Finding the biaxial strain in the (100) plane that gives Zn3CdS4 (Pm) a desired volume per atom

At which biaxial strain in the (100) plane does the volume per atom of Zn3CdS4 (Pm) come to 20.10 Å³, within 0.03 Å³? We settle this by calculations with PBEsol in VASP. Calculations are available only at the following settings: -2.4, -1.6, -0.8 and 0 %.

Starting at 0 %, the result is 20.54 Å³. The value so far is too high. Since stretching a crystal usually gives it more volume, the next setting to try is -0.8 %, which gives 20.33 Å³. A straight line through the last two runs reaches the target at about -1.68 %. The nearest available setting is -1.6 %, which gives 20.11 Å³. That is close enough to the target of 20.10 Å³, and the search stops.